### Strain normal to the plane of ZrTi3Si2Ge2 (Pm) and the biaxial strain in the (010) plane required for a given value

At what biaxial strain in the (010) plane does the strain normal to the plane of ZrTi3Si2Ge2 (Pm) reach -0.557 %, within 0.100 %? Calculations with MACE-MPA-0 in MACE are used to answer this. Runs can be performed only at -1.6, -0.8, +0.8 and +1.6 %.

A first run at -1.6 % gives 1.280 %. It is known that a crystal that is stretched in a plane usually gets thinner across it. With the current value too high, the appropriate next setting is therefore -0.8 %, giving 0.618 %. Drawing a straight line through the two latest results gives roughly +0.62 %. The run is made at +0.8 %, the nearest available, and returns -0.581 %. This falls within the tolerance of the target, so the search ends.